Goal: find, among 11 crystals of two elements, a crystal with an elastic constant C44 of 94.72 GPa, within 4.00 GPa. We run PW91 in VASP 6.6.1 on one candidate at a time. Let's start from what we have: the volume per atom of every candidate, known from earlier calculations.

| candidate | structure | volume per atom (Å³) |
|---|---|---|
| YCd3 | Fm-3m | 23.2 |
| Li3Cd | Fm-3m | 18.4 |
| VN | rock salt | 8.8 |
| Li3Zn | Fm-3m | 16.5 |
| AlAs | zinc blende | 23.5 |
| FePt3 | Cu3Au type | 15.0 |
| MgAu | CsCl type | 18.1 |
| GeSe | rock salt | 22.8 |
| SiSn5 | P-3m1 | 33.9 |
| BAs | zinc blende | 14.0 |
| ZrN | rock salt | 12.2 |

For crystals of two elements, a larger volume per atom has mostly gone with a lower elastic constant C44 in earlier results, so that's a useful guide here.

We start with ZrN, and its elastic constant C44 comes out at 119.46 GPa.

Since the result is above the target, we pick Li3Zn with its larger volume per atom of 16.5 Å³. That gives 21.15 GPa.

From a straight line through the last two results, the target sits at about 13.3 Å³ in volume per atom. Nearest of the remaining candidates is BAs (14.0 Å³), which gives 143.74 GPa.

A linear estimate from the last two runs points to a volume per atom of around 15.0 Å³. So next is FePt3, at 15.0 Å³, and the result is 94.31 GPa.

That's within the tolerance of the target, so we have found our crystal.